### Which pressure gives Si5SnC6 (P3m1) the change in volume per atom we want?

For Si5SnC6 (P3m1), the aim is a change in volume per atom of -2.5 %, within 0.1 %. The question is what pressure gets there, and r2SCAN calculations in the unnamed code answer it. Runs are possible at 1.5, 3, 4.5 and 6 GPa, and at no other settings.

The search opens at 3 GPa, with a result of -1.4 %. With the value too high and no direction yet known, the next calculation goes to 6 GPa. It returns -2.7 %. One result at 3 GPa is on one side of the target, one at 6 GPa on the other. A run at 4.5 GPa in between gives -2.1 %. Here the search comes up empty. Results for the neighbouring settings 4.5 GPa and 6 GPa enclose the target of -2.5 %, but both miss the tolerance. Closest is 6 GPa, at -2.7 %, and a straight line between the two results meets the target near 5.5 GPa.